Identifying a crystal with a target mean nearest-neighbour distance among crystals of space group P3m1

The task was to identify which of 12 crystals of space group P3m1 has a mean nearest-neighbour distance of 2.56 Å within 0.03 Å. The mean nearest-neighbour distance was computed successively for individual candidates with PBE in VASP 6.6.1. Below, each candidate is listed together with its known mean atomic mass.

\begin{tabular}{lr}
\hline
candidate & mean atomic mass (u) \\
\hline
HfNb3Si2C6 & 49 \\
HfNb3Al2C2 & 67 \\
MoGeSnC & 75 \\
In3NiAg2Au9 & 159 \\
Al4In4Sb5As3 & 88 \\
Be3Cd3Se2S4 & 54 \\
Co7Ag2Sn2Bi & 90 \\
Si2GeSnO8 & 31 \\
AuPd3SnBi & 141 \\
GaBSb2 & 81 \\
AlCuPt & 95 \\
YCuTeO & 74 \\
\hline
\end{tabular}

The choice of candidates was guided by earlier results for crystals of space group P3m1, in which a higher mean atomic mass mostly goes with a larger mean nearest-neighbour distance.

1. The first candidate, AuPd3SnBi, gives a mean nearest-neighbour distance of 2.81 Å.
2. With the value above the target, the search moved to AlCuPt, a crystal with a lower mean atomic mass (95 u), which gives 2.57 Å.

As this value matches the target within the tolerance, the search ends with this crystal, after two runs in total.